Reaching a target mean nearest-neighbour distance for CoCuAu (P3m1) by varying the pressure

To find the pressure for which the mean nearest-neighbour distance of CoCuAu (P3m1) equals 2.535 Å within 0.003 Å, we run a series of EAM calculations in LAMMPS. We can run calculations at 0, 2.5, 5, 7.5 and 10 GPa, and at no other settings.

A first calculation at 0 GPa yields 2.589 Å. So far the value is too high. Since pressure usually brings the atoms closer together, the next run moves to the side that this points to, with 2.5 GPa, and gives 2.574 Å. A linear estimate through the two most recent results points to about 9.0 GPa. At 10 GPa, the nearest setting available, we get 2.534 Å. That is within the tolerance, so the search stops here.